Among 11 crystals that contain germanium, the question is which has a volume per atom of 19.60 Å³, within 0.60 Å³. To answer it, candidates are calculated in turn with r2SCAN in the unnamed plane-wave code. The mean atomic mass of each candidate is already known and is listed in the table below.

```
candidate              mean atomic mass (u)
Cs2GePbBr6 (Fm-3m)                      103
ZrTiGe2O6 (I4mm)                         38
Si2Ge4SnPb (I-4)                         84
PtSiGe (half-Heusler)                    99
SiGe (I-4m2)                             50
Ga2GeTe (I-42d)                          85
LaPd2Ge2 (I4/mmm)                        99
ZrSiGe2O8 (Imm2)                         33
NbMoGe4 (P4/mmm)                         80
ScCdGe (P6_3mc)                          77
SiGe5Sn4 (Imm2)                          87
```

To choose among the candidates, we use what earlier results for crystals that contain germanium show: a higher mean atomic mass mostly comes with a larger volume per atom.

The search starts with Si2Ge4SnPb, which gives 25.21 Å³. The value is too high. A lower mean atomic mass should help, so ScCdGe (77 u) is next. Its result is 19.67 Å³. With this result the search is complete, and this is the crystal that was looked for.